## Finding the share of Ge replaced by Si at which GeSeS (Pc) reaches a target lattice parameter c

At which share of Ge replaced by Si does the lattice parameter c of GeSeS (Pc) reach 5.96 Å, within 0.01 Å? Calculations with LDA in GPAW answer this. Runs can only be done at 0, 25, 50, 75 and 100 %. Nothing in between is available.

The first run, at 50 %, gives 6.01 Å.

With the value too high and no trend from one run, the next calculation at 75 % gives 5.96 Å.

The target of 5.96 Å is met within the tolerance, and the search finishes after two runs.